# Tuning the volume per atom of ZrTiVN3 (P3m1) by biaxial strain in the (0001) plane

Runs with revTPSS in VASP 6.6.1 search for the biaxial strain in the (0001) plane that brings the volume per atom of ZrTiVN3 (P3m1) to 10.324 Å³, within 0.010 Å³. The available settings are 0, +0.8, +1.6 and +2.4 %, and nothing in between can be run.

The first run, at 0 %, gives 10.058 Å³. The value so far is too low. Since stretching a crystal usually gives it more volume, the next setting is +1.6 %. It gives 10.235 Å³.

The last two results, joined by a straight line, point to about +2.40 %. At +2.4 %, the closest setting, the value is 10.318 Å³. Here the search ends, since the result is within the tolerance.